Tuning the minimum direct gap of ScBi2SbTe4Se2 (single layer) by biaxial strain in its plane

We looked for the biaxial strain in its plane at which ScBi2SbTe4Se2 (single layer) has a minimum direct gap of 1.62 eV, to within 0.01 eV, using HSE06 in VASP. Structure relaxation had been done in advance, with PBE. The possible settings were 0, +1.5, +3 and +6 %, and runs were restricted to these.

We started at 0 %, which gave 1.69 eV. After the first run at the end of the range gave too high a value, the only settings left were on one side of it. We ran +3 % next. The result was 1.54 eV.

A straight line through the last two runs reached the target at about +1.4 %. The nearest available setting was +1.5 %, which gave 1.61 eV. This was close enough to 1.62 eV, which ended the search after three runs.